The aim here is to find the pressure at which Ti3NiSi4 (Pmm2) has a volume per atom of 13.5 Å³, within 0.1 Å³. The calculations use PBE in the unnamed plane-wave code. Runs exist for 0, 4, 8 and 16 GPa and for no other settings.

Starting at 16 GPa, we get 12.5 Å³.

The value so far is too low. Since pressure lowers the volume per atom, the next setting to try is 4 GPa, which gives 13.9 Å³.

Drawing a straight line through the last two results puts the target near 7.4 GPa. The nearest setting we can use is 8 GPa, with a result of 13.5 Å³.

It is within the tolerance, so the search is done after three runs.